Finding the strain along [0001] under uniaxial stress that gives InAlN2 (R-3m) the wanted mean nearest-neighbour distance

We looked for the strain along [0001] under uniaxial stress at which the mean nearest-neighbour distance of InAlN2 (R-3m) comes to 2.1289 Å, give or take 0.0006 Å. All runs were done with LDA in VASP 6.6.1. Runs exist for 0, +0.75, +1.5 and +2.25 % and for no other settings.

At 0 %, the first result is 2.1245 Å. The value so far is too low. Since stretching a crystal usually moves its atoms apart, the next setting to try is +0.75 %, which gives 2.1275 Å. Still short of the target, though moving the right way. Going on to +1.5 % gives 2.1305 Å. Neither +0.75 % nor +1.5 % gives a result within the tolerance, although the target of 2.1289 Å lies between them and no setting sits in between. The best available is +0.75 %, which gives 2.1275 Å. Drawing a straight line between the two results, the target would be reached at roughly +1.10 %.